The aim is to find the biaxial strain in the (0001) plane at which the minimum direct gap of Sc2AlGaN4 (P3m1) reaches 2.66 eV, within 0.01 eV. This is determined by calculations with PBEsol in ABINIT. The runs are restricted to the settings -0.8, 0, +0.8 and +1.6 %.

The first run, at +0.8 %, gave 2.58 eV. As the result lies below the target and the trend is not yet known, a second point was calculated at 0 %, with the result 2.62 eV. From a straight line through the last two points, the target is expected at approximately −0.80 %, so the nearest available setting, −0.8 %, was used next, giving 2.66 eV. The required value of 2.66 eV is reproduced within the tolerance. No further settings were tried.